This entry searches 12 crystals that contain aluminium for a minimum direct gap of 4.19 eV. A deviation of 0.10 eV is accepted. Each candidate is calculated in turn with EV93 in VASP 6.6.1. These calculations start from structures relaxed with r2SCAN. The candidates and their known mean atomic masses are listed below.

```json
[
  {"candidate": "GaAl3N4", "structure": "R-3m", "mean atomic mass (u)": 25.8},
  {"candidate": "MgAl2Se4", "structure": "I-42m", "mean atomic mass (u)": 56.3},
  {"candidate": "Al2GeSe", "structure": "I-42d", "mean atomic mass (u)": 51.4},
  {"candidate": "AlAgTe2", "structure": "P3m1", "mean atomic mass (u)": 97.5},
  {"candidate": "AlAgS2", "structure": "P3m1", "mean atomic mass (u)": 49.7},
  {"candidate": "Al2CuAgO4", "structure": "P-6m2", "mean atomic mass (u)": 36.2},
  {"candidate": "AlAgO2", "structure": "P3m1", "mean atomic mass (u)": 41.7},
  {"candidate": "AlAgSe2", "structure": "P3m1", "mean atomic mass (u)": 73.2},
  {"candidate": "AlGaAu2S4", "structure": "I-4", "mean atomic mass (u)": 77.4},
  {"candidate": "Al2O3", "structure": "R-3c", "mean atomic mass (u)": 20.4},
  {"candidate": "LiAlS2", "structure": "I-42d", "mean atomic mass (u)": 24.5},
  {"candidate": "AlGaCu2S4", "structure": "I-4", "mean atomic mass (u)": 44.0}
]
```

Earlier results for crystals that contain aluminium show a trend. Those with a higher mean atomic mass mostly have a smaller minimum direct gap. This guides the choice of candidate.

The calculation for AlAgTe2 comes first. Its minimum direct gap is 0.76 eV. A result that is too low calls for a lower mean atomic mass. The candidate AlAgS2 has 49.7 u. It yields 2.33 eV. The target is higher. Hence LiAlS2 is tried, whose mean atomic mass is lower at 24.5 u. Its value is 4.28 eV. With this result the search is complete after three runs. This crystal is the answer.